Target: a band gap of 3.267 eV, within 0.100 eV, among 10 films that contain zinc. Each candidate is calculated separately with PBEsol in the unnamed code. Earlier calculations give the mean nearest-neighbour distance of every candidate, listed below.

| candidate | crystal structure | film | mean nearest-neighbour distance (Å) |
|---|---|---|---|
| Ti2ZnSn(110) | Pmmm | 11.8 Å | 2.7739 |
| Zn3CdO4(11-20) | P3m1 | 4.9 Å | 1.9200 |
| ZnHgS2(10-10) | P6_3mc | 10.2 Å | 2.3324 |
| MgZn4S5(100) | Imm2 | 7.6 Å | 2.2801 |
| SrZnCdAs2(11-20) | P3m1 | 6.5 Å | 2.6265 |
| ZnCN2(110) | I-42d | 9.3 Å | 1.3963 |
| Zn5Au(10-10) | P-62m | 4.1 Å | 2.5600 |
| ZnGaAu(10-10) | P-62m | 18.8 Å | 2.6356 |
| MgZn4O5(110) | I4/mmm | 4.3 Å | 2.1081 |
| BaZnGaPt(11-20) | R3m | 6.6 Å | 2.6710 |

Among films that contain zinc, a larger mean nearest-neighbour distance has mostly gone with a smaller band gap in earlier results, so the search uses that as a guide. Starting with Ti2ZnSn(110), the calculated band gap is 0.000 eV. The result is below the target, so the next candidate should have a smaller mean nearest-neighbour distance. ZnCN2(110) has 1.3963 Å and comes out at 3.232 eV. That matches the target of 3.267 eV, and the search is done after two runs.